## Adjusting biaxial strain in the (001) plane to reach a target volume per atom for Re2MoO9 (P4/mmm)

PBE calculations in SIESTA are used to find the biaxial strain in the (001) plane at which Re2MoO9 (P4/mmm) has a volume per atom of 13.990 Å³, to within 0.050 Å³. Only the settings -1.2, 0, +1.2 and +2.4 % are open for runs.

Starting at 0 %, the result is 13.700 Å³.

Current value: too low. It is known that stretching a crystal usually gives it more volume. This points to +1.2 % as the next setting, and it gives 14.008 Å³. Result at +1.2 %: 14.008 Å³, which meets the target.